Reaching a wanted mean nearest-neighbour distance in Ba2TiSnO6 (P4/mmm): a scan of the strain along [001] under uniaxial stress

Calculations with PBE in SIESTA are used to find the strain along [001] under uniaxial stress at which Ba2TiSnO6 (P4/mmm) has a mean nearest-neighbour distance of 2.187 Å, to within 0.001 Å. At settings other than -1.2, 0, +1.2 and +2.4 %, no runs could be done.

A first run at 0 % results in 2.193 Å.

Up to this point the value was too high. It is known that stretching a crystal usually moves its atoms apart, so the search moved to -1.2 % and obtained 2.187 Å.

This meets the target within the tolerance, which ended the search.